The question addressed here is at which pressure the band gap of ZrPbSeO2 (P4/mmm) comes to 0.983 eV, allowing a deviation of 0.007 eV. Calculations with PBE, run in CP2K 2026.2, are used to answer it. Because runs are possible only at 0, 2.5, 5, 7.5 and 10 GPa, any setting outside this list lies beyond what the data set can address.

The initial run is made at 7.5 GPa and gives 0.912 eV.

This is too low, and a single run does not show which way to move, so a second run is made at 2.5 GPa, which gives 0.979 eV.

With this the search was complete, since the result is within the tolerance.